## Screening crystals of space group P-62m by density

Looking for a density of 8.37 g/cm³ within 0.40 g/cm³ among 11 crystals of space group P-62m, calculating one candidate at a time with PBE in SIESTA.

Here is the mean atomic mass for every candidate, known before the search:

```
candidate,mean atomic mass (u)
Ta2NbN3,82.8
Y3Te3N,94.8
TaN,97.5
Ti6Si2B,39.4
ZrAlNi,59.0
CaAgAs,74.3
Rb5CuSe3,80.9
LaRhSn,120.2
Li6Si2B,12.1
YAgSi,75.0
Ta6Si2B,128.1
```

The choice is guided by earlier results for crystals of space group P-62m, where a higher mean atomic mass mostly came with a higher density.

We started with YAgSi. Its density comes out at 6.15 g/cm³. That falls short. Trying a higher mean atomic mass with Y3Te3N (94.8 u) gives 5.50 g/cm³. That went the wrong way for Y3Te3N. Mean atomic mass clearly isn't the whole story, but the search goes on. With the value too low, LaRhSn is chosen next for its higher mean atomic mass of 120.2 u. Its result is 8.47 g/cm³. This is the crystal we were looking for, found after three runs.